I used PBE in CP2K to find which of 11 crystals of space group Cm reaches a band gap of 2.157 eV. The tolerance was 0.100 eV, and each run covered one candidate. The geometries come from an earlier relaxation with PBEsol. That is not the method behind the values here. This table lists the known mean atomic mass of every candidate.

```
candidate	mean atomic mass (u)
GeSn3O8	46
Sc3InO6	35
Ge5Te2Se2S	81
Ga4Sb3P	84
Si3Ge2SnC2	47
AlGaIn2S6	52
Cs3Bi7Se12	128
Mg2GeSnO4	38
Ge2BiSb3Te4Se4	110
YSc4AlInN7	36
Si3GeO8	24
```

The choice was guided by earlier results for crystals of space group Cm. In those, a higher mean atomic mass mostly came with a smaller band gap. The search began with YSc4AlInN7. That gives 0.681 eV. The result is below the target. I moved to a crystal with a lower mean atomic mass, Si3GeO8 with 24 u. It comes out at 4.312 eV. A straight line through the last two results puts the target at a mean atomic mass of about 31 u. Sc3InO6 comes nearest among those left, at 35 u. It gives 3.573 eV. I stopped the search after three runs without a match. We were aiming for 2.157 eV. The results and the search rule put the wanted mean atomic mass between 35 u and 36 u. No candidate left untried has a mean atomic mass in that window. The closest was Sc3InO6, with 3.573 eV.